An ionisation energy of 5.100 eV, within 0.070 eV, is sought among 12 films that contain antimony. The ionisation energy of each candidate is obtained separately from an r2SCAN+D4 calculation in VASP 6.6.1. All structures were first relaxed with PBEsol, and the properties were then calculated on those geometries. Earlier calculations have already provided the band gap of every candidate, summarised in the table that follows.

```json
[
  {"candidate": "GaIn2SbAs2(11-20)", "crystal structure": "P3m1", "film": "8.6 Å", "band gap (eV)": 1.08},
  {"candidate": "GaInSb2(100)", "crystal structure": "Pmn2_1", "film": "8.9 Å", "band gap (eV)": 1.20},
  {"candidate": "KCdSb(100)", "crystal structure": "P4/nmm", "film": "11.9 Å", "band gap (eV)": 0.48},
  {"candidate": "In4SbPN2(100)", "crystal structure": "–", "film": "8 Å, Sb at the surface", "band gap (eV)": 1.27},
  {"candidate": "BiSb3Te4Se2(010)", "crystal structure": "Cm", "film": "4.2 Å", "band gap (eV)": 1.54},
  {"candidate": "InAlSb2(11-20)", "crystal structure": "P3m1", "film": "8.9 Å", "band gap (eV)": 1.25},
  {"candidate": "In2SbAs(110)", "crystal structure": "–", "film": "9 Å, Sb at the surface", "band gap (eV)": 0.92},
  {"candidate": "SrZn2Sb2(10-11)", "crystal structure": "P-3m1", "film": "10.4 Å", "band gap (eV)": 0.54},
  {"candidate": "GaIn2Sb3(100)", "crystal structure": "I-4m2", "film": "9.0 Å", "band gap (eV)": 0.73},
  {"candidate": "AlGa4Sb5(11-20)", "crystal structure": "R3m", "film": "8.7 Å", "band gap (eV)": 0.79},
  {"candidate": "B10Sb2P3N5(11-20)", "crystal structure": "–", "film": "7 Å, Sb at the surface", "band gap (eV)": 0.70},
  {"candidate": "Rb3Sb(0001)", "crystal structure": "P6_3/mmc", "film": "22.3 Å", "band gap (eV)": 0.52}
]
```

Within films that contain antimony, previous results suggest that a larger band gap usually comes with a higher ionisation energy, so the band gap serves as a guide.

The search opens with SrZn2Sb2(10-11), for which the result is 4.349 eV.

That is too low, so a crystal with a larger band gap is chosen next: AlGa4Sb5(11-20), whose band gap is 0.79 eV. It gives 4.775 eV.

The last two results, taken on a straight line, point to a band gap of about 0.98 eV, so In2SbAs(110) is chosen, whose band gap of 0.92 eV is closest among those left. It gives 4.655 eV.

With In2SbAs(110) the value went the wrong way, despite what the band gap suggested, so more than the band gap is at work here. Further candidates follow. As the result is too low, the search moves to a larger band gap and takes GaInSb2(100) (1.20 eV), which comes out at 4.976 eV.

By a linear estimate from the last two results, the target corresponds to a band gap near 1.31 eV. The closest remaining candidate is In4SbPN2(100) (1.27 eV), which yields 5.261 eV.

A linear estimate through the previous two points places the target at a band gap near 1.23 eV. Of the untried candidates, InAlSb2(11-20) with 1.25 eV lies closest and comes out at 5.110 eV.

The value is close enough to the target of 5.100 eV, so the search ends with this crystal.